At which biaxial strain in the (0001) plane does the in-plane stress of Ga2TeSe (P6_3mc) reach -2.5 GPa, within 0.4 GPa? Calculations with LDA in GPAW answer this. Runs can only be done at -3, -1.5, +1.5 and +3 %. Nothing in between is available.

A first run at -1.5 % gives a value of -1.7 GPa. We know that more stretching needs more tensile stress. With the value so far too high, the next setting to try is -3 %. It gives -3.6 GPa. No available setting meets the tolerance. The neighbours -3 % and -1.5 % bracket -2.5 GPa, and of these -1.5 % comes closest at -1.7 GPa. Linear interpolation puts the target near -2.1 %.